Reaching a chosen volume per atom in InBSbAs (R3m) by adjusting pressure

At which pressure does the volume per atom of InBSbAs (R3m) reach 20.461 Å³, within 0.040 Å³? To answer this, calculations with PBEsol in Quantum ESPRESSO are run at several settings. Runs can be made at 0, 1, 2 and 3 GPa, but not at values in between or beyond these.

We begin at 0 GPa, where the calculation yields 20.755 Å³. The result up to this point is too high. It is known that pressure lowers the volume per atom, so the setting has to be shifted accordingly, and with 2 GPa the calculation gives 20.153 Å³.

From the last two points, a straight line hits the target at about 1.0 GPa. Running at 1 GPa, as close as the settings allow, yields 20.434 Å³. That is within the tolerance around the target of 20.461 Å³, which brings the search to an end.